We're looking through 9 films that contain bromine for an ionisation energy of 5.234 eV, with a tolerance of 0.050 eV. The ionisation energy of each candidate is calculated with PBEsol in VASP as we go. For the structures, we used ones already relaxed with PBE, a separate method from the one used here. Earlier calculations have the band gap for all the candidates, listed below.

```
candidate,crystal structure,film,band gap (eV)
Cs2BrCl(10-10),R-3m,5.9 Å,3.96
CsTlBrCl(110),P4mm,13.7 Å,3.26
Li5I3Br2(110),–,"11 Å, Br at the surface",3.27
KBrO3(11-20),R3m,18.1 Å,4.06
CuAgBr2(11-20),R3m,8.4 Å,0.96
Cd3Br2F4(111),–,"10 Å, Br at the surface",1.95
KBr(001),rock salt,10.1 Å,4.23
RbKIBr(110),P4/mmm,14.1 Å,3.93
TiBrCl(100),P4/nmm,11.5 Å,0.39
```

We can lean on earlier results here. For films that contain bromine, a larger band gap mostly comes with a higher ionisation energy.

The first candidate is Cs2BrCl(10-10), and it gives 5.390 eV. The value is too high. A crystal with a smaller band gap is taken next, RbKIBr(110) (3.93 eV), and gives 5.803 eV. So RbKIBr(110) is a step the wrong way, which tells us there's more to this than the band gap. To bring the value down, the next candidate has a smaller band gap: CsTlBrCl(110) (3.26 eV). The result is 5.219 eV. That matches 5.234 eV, so the search ends here after three runs.